This entry searches 13 films that contain iodine for an electron affinity of 2.1 eV within 0.1 eV. Each candidate is calculated in turn with r2SCAN in VASP. Earlier calculations provide the mean nearest-neighbour distance for all candidates, as shown here.

```
candidate,crystal structure,film,mean nearest-neighbour distance (Å)
Au4IN(100),I-4m2,7.2 Å,2.174
RbKIBr(110),P4/mmm,13.8 Å,3.463
Cs2TeI6(111),Fm-3m,20.1 Å,3.217
Rb2PtI6(111),Fm-3m,19.3 Å,2.968
CsI(001),rock salt,7.8 Å,3.836
CsBaI3(100),Pnma,9.1 Å,3.504
CsI3(001),Pnma,10.1 Å,3.151
AuTeI(001),P2_1/c,14.3 Å,2.647
Cs2SnI6(111),Fm-3m,13.3 Å,3.149
Cs2PtI6(111),Fm-3m,6.5 Å,2.977
Cu2HgI4(101),I-42m,5.4 Å,2.553
InI(001),Cmcm,9.3 Å,3.178
CsTlICl(110),P4mm,10.3 Å,3.184
```

Among films that contain iodine, a larger mean nearest-neighbour distance has mostly gone with a smaller electron affinity in earlier results. The choice of the next candidate relies on this, within films that contain iodine only.

1. Cs2TeI6(111) comes first and gives 4.3 eV.
2. The next candidate, CsI(001), has a larger mean nearest-neighbour distance of 3.836 Å and gives 1.1 eV.
3. The last two results, joined by a straight line, point to a mean nearest-neighbour distance of about 3.643 Å. Of the remaining crystals, CsBaI3(100) (3.504 Å) is nearest, with 2.1 eV.

The search stops here, since this crystal meets the target. Total: three runs.